Which of 9 crystals that contain calcium has a Young's modulus of 244.93 GPa, within 8.00 GPa? The Young's modulus is calculated for one candidate at a time. The calculations use MACE-MPA-0 in MACE 0.3.16. We start from known values. Earlier calculations give the volume per atom of all candidates, listed here.

```
candidate           volume per atom (Å³)
CaAl8InCo2 (Cmmm)                  18.24
Ca5S4O (I4/mmm)                    21.75
CaPbSb4O12 (P-31m)                 14.56
CaZnCu4 (P-6m2)                    15.77
Ca2AlSbO6 (Fm-3m)                  11.64
BaCaTi2O6 (Cmcm)                   12.41
Ca2LiIn (Heusler)                  29.24
CaMn2Se4 (spinel)                  25.16
CaPb3 (Cu3Au type)                 30.34
```

For crystals that contain calcium, earlier results link two properties. When the volume per atom is larger, the Young's modulus is mostly lower. The search follows this trend. First comes CaAl8InCo2. Its result is 97.01 GPa. Too low. The next candidate needs a smaller volume per atom. That is BaCaTi2O6, at 12.41 Å³. Its result is 239.76 GPa. The search ends here. This crystal is the one sought.